Search for a target elastic constant C33 among crystals with the wurtzite structure

Among 10 crystals with the wurtzite structure, a crystal is sought whose elastic constant C33 equals 173.6 GPa, within 5.0 GPa. Each candidate is calculated in turn with PBE+D3(BJ) in GPAW. Earlier calculations give the mean nearest-neighbour distance of each candidate, as listed below.

```
candidate	mean nearest-neighbour distance (Å)
CuBr	2.434
CdS	2.529
CdSe	2.641
CuH	1.712
CuI	2.594
CdTe	2.812
BN	1.559
CuCl	2.295
ZnO	1.985
ZnSe	2.447
```

Among crystals with the wurtzite structure, a larger mean nearest-neighbour distance has mostly gone with a lower elastic constant C33 in earlier results. The choice of candidate follows this. Calculation begins with CdSe, which gives 80.6 GPa. Because the last result is too low, CdS is chosen next for its smaller mean nearest-neighbour distance, 2.529 Å. It yields 92.5 GPa. Joining the last two results by a straight line gives a mean nearest-neighbour distance of roughly 1.766 Å for the target. With a mean nearest-neighbour distance of 1.712 Å, CuH is the closest of those left, and its result is 174.8 GPa. This crystal is therefore the one sought, and the search ends.